**Search over strain along [010] under uniaxial stress for a prescribed minimum direct gap of MgZn2CdTe4 (Pmm2)**

The question is at which strain along [010] under uniaxial stress the minimum direct gap of MgZn2CdTe4 (Pmm2) equals 0.93 eV, to within 0.01 eV. It is answered by PW91 calculations carried out in GPAW 26.7.0. The crystal structures were relaxed beforehand with PBE. Runs are available only at the following settings: 0, +1.5, +3 and +4.5 %.

Run 1, at 0 %: 1.07 eV. First run: boundary setting, value too high. Consequently only one direction is open. The next run, with +3 %, returns 0.98 eV. A straight line through the two most recent results crosses the target at approximately +4.7 %. Calculated at +4.5 %: 0.93 eV. This value lies within the tolerance around the target of 0.93 eV, so the search stops here.